## Matching a required electron affinity within a set of sheets that contain germanium

Using r2SCAN+rVV10 in VASP, the electron affinity is calculated for one candidate after another, in order to find which of 11 sheets that contain germanium reaches 3.9 eV within 0.1 eV. The structures entering these calculations were taken from an earlier relaxation with PBE+D3(BJ). The values of band gap from earlier calculations are collected in the following table.

```
candidate      form  band gap (eV)
GeAsSe     2 layers          1.959
SiGe2P3    2 layers          1.054
GeSnS4     2 layers          1.115
NaGeI3     2 layers          2.861
GeS2       2 layers          1.641
GeSn2Se6   2 layers          0.487
CrGeTe3    2 layers          0.520
GeSnSe4    2 layers          0.361
GeP        2 layers          0.893
GeSn3Se8   2 layers          0.504
CdGeI4     3 layers          2.179
```

The choice is guided by earlier results for sheets that contain germanium: where the band gap is larger, the electron affinity mostly takes a smaller value.

The first crystal calculated is GeSn2Se6, with a result of 5.6 eV.

To lower the result, the search moves to a larger band gap: CdGeI4, with 2.179 eV, gives 3.9 eV.

As this agrees with the target value of 3.9 eV within the tolerance, this crystal is the one sought.